At which share of Sr replaced by Ba does the density of SrZrO3 (Pnma) reach 5.859 g/cm³, within 0.040 g/cm³? Calculations with PBE in Quantum ESPRESSO 7.5 are used to find out. For this, the options are 0, 25, 50, 75 and 100 %, with nothing outside that list.

The first run, at 50 %, gives 5.701 g/cm³. The value is too low so far. One run is not enough to tell which direction helps, so we try 75 % next, which gives 5.883 g/cm³. After two runs, the target is met at 75 %, where the result is 5.883 g/cm³. Interpolated between the runs, the precise target of 5.859 g/cm³ corresponds to about 71.7 %.